Which biaxial strain in the (001) plane gives AgGe2BiP4 (I-4) a mean nearest-neighbour distance of 2.440 Å, to within 0.001 Å? We find out by calculating with PBE in GPAW 26.7.0. Here the calculations cover -1, 0, +1 and +2 % and no other settings.

Our first try is at 0 %, and it comes out at 2.444 Å. Right now we are too high. Here the physics helps: stretching a crystal usually moves its atoms apart. That points us to −1 %, which gives 2.440 Å. We are within the tolerance now, so we can stop. In total it takes two runs.